# Finding the biaxial strain in the (0001) plane that gives ScZn2Al3O8 (R-3m) a target density

Using rigid-ion Morse in LAMMPS 22 Jul 2025, we looked for the biaxial strain in the (0001) plane at which the density of ScZn2Al3O8 (R-3m) equals 4.585 g/cm³ to within 0.010 g/cm³. The calculations can only be carried out at -0.8, 0, +0.8 and +1.6 %, so the answer has to come from among these settings.

Starting from 0 %, the result is 4.563 g/cm³. Our current value is too low. Physics points the way here: stretching a crystal usually lowers its density. Following that, we moved to −0.8 % and obtained 4.612 g/cm³. Between the neighbouring settings −0.8 % and 0 % the result passes the target of 4.585 g/cm³, yet neither of them lands within the tolerance. The closest we can get is 0 %, which gives 4.563 g/cm³. A linear estimate between the two places the target at about −0.36 %.